## Finding the biaxial strain in the (0001) plane that gives AcN (wurtzite) a chosen volume per atom

What biaxial strain in the (0001) plane gives AcN (wurtzite) a volume per atom of 24.976 Å³, within 0.005 Å³? r2SCAN calculations in VASP provide the answer. Calculations are available only at -0.75, 0, +0.75 and +1.5 %.

A first run at 0 % yields 24.932 Å³. So far the result is too low, and stretching a crystal usually gives it more volume. The search therefore continues with +0.75 %, giving 24.966 Å³. Right direction, not far enough: the next run, at +1.5 %, gives 24.990 Å³. The neighbouring settings +0.75 % and +1.5 % bracket the target of 24.976 Å³, but neither result lies within the tolerance. The closest is +0.75 %, with 24.966 Å³. A straight line between the two results reaches the target at about +1.06 %.